Among 10 crystals of three elements, I looked for one with a band gap of 2.6 eV (within 0.2 eV), calculating candidates one by one with LDA in GPAW. These values refer to structures relaxed beforehand with PBEsol.

The mean atomic mass of each candidate is already known and is listed below.

| candidate | mean atomic mass (u) |
|---|---|
| CdNiGe8 (C222) | 75.21 |
| TaNbO5 (Pmm2) | 50.55 |
| SiCO4 (P2_1) | 17.35 |
| CoAgO2 (R-3m) | 49.70 |
| LiGaO2 (R3m) | 27.17 |
| HfTa2C3 (P-3m1) | 96.07 |
| ZnBeS2 (P6_3mc) | 34.63 |
| Si3SnC4 (P3m1) | 31.38 |
| Si3SnO8 (Immm) | 27.58 |
| YAl3O6 (R3) | 26.58 |

For crystals of three elements, previous results indicate that the mean atomic mass and the band gap tend to move in opposite directions: where the mean atomic mass is higher, the band gap is mostly smaller. This informs the order of candidates.

1. The first candidate is CoAgO2, with a calculated band gap of 0.0 eV.
2. Too low, so SiCO4 was next, as its mean atomic mass of 17.35 u is lower. The result was 6.3 eV.
3. Draw a straight line through the last two points. It reaches the target at a mean atomic mass of roughly 36.35 u. ZnBeS2, at 34.63 u, is the closest match left. It gives 2.7 eV.

This is the crystal in question, and the search ends after three runs.